# A search by band gap among crystals of three elements

We search 15 crystals of three elements for a band gap of 1.1 eV, within 0.1 eV. The calculations use PBE in CP2K. One candidate is done at a time. A relaxation with r2SCAN preceded these calculations.

For each candidate the mean atomic mass is available in advance:

```
candidate	structure	mean atomic mass (u)
NaSbO3	R-3	38.5
NaV2O5	Pmmn	25.6
TiVSi4	Amm2	35.2
HfSiS4	I4_1/amd	55.8
ZrWSe4	Pc	98.5
BaWO4	I4_1/amd	64.2
Ta4Si7Ge	Imm2	82.8
TaNb5P6	P-6	69.3
Cd4CF4	I4/mmm	59.7
Ru4SiPb3	R3	131.7
AgGaS2	I-42d	60.4
ZrWS4	Pc	67.2
Sc2GaN3	Cmc2_1	33.6
YTaO4	P-4m2	55.6
LuInPd	P-62m	132.1
```

In crystals of three elements, the band gap is mostly smaller where the mean atomic mass is higher. Earlier results show this, and we use it to choose.

1. The first candidate is YTaO4. Its band gap comes out at 2.5 eV.
2. Too high. Next comes a crystal with a higher mean atomic mass, Ta4Si7Ge (82.8 u). Result: 0.0 eV.
3. From the last two results, a straight line gives a mean atomic mass of about 70.8 u. The candidate TaNb5P6, at 69.3 u, is nearest. It gives 0.0 eV.
4. The result is below the target. So the next pick is Cd4CF4, with a lower mean atomic mass of 59.7 u. It gives 1.4 eV.
5. By a linear estimate the target lies at a mean atomic mass near 61.8 u. Among those left, AgGaS2 is closest (60.4 u). Its result: 1.1 eV.

That is close enough to 1.1 eV. This crystal is the answer.